This search addresses the share of P replaced by N at which GaAlP2 (P-4m2) attains a density of 4.355 g/cm³ (tolerance 0.070 g/cm³), using VASP at the LDA level. The search was confined to the discrete settings 0, 25, 62.5, 75 and 100 %.

An initial run at 62.5 % yields 4.210 g/cm³.
The result is too low. Since a single run does not indicate which direction to take, a further calculation at 75 % is made, yielding 4.380 g/cm³.
The target of 4.355 g/cm³ is thus met within the tolerance, and no further runs were required.